We search for the pressure at which the density of CeIr5 (P6/mmm) equals 18.4 g/cm³ within 0.1 g/cm³, using MACE-MPA-0 in MACE. Runs can only be done at 0, 5, 10, 15 and 20 GPa. Nothing in between is available.

The first run, at 15 GPa, gives 18.1 g/cm³.

We know that pressure raises the density. With the value so far too low, the next setting to try is 20 GPa. It gives 18.4 g/cm³. The target of 18.4 g/cm³ is met within the tolerance, and the search finishes after two runs.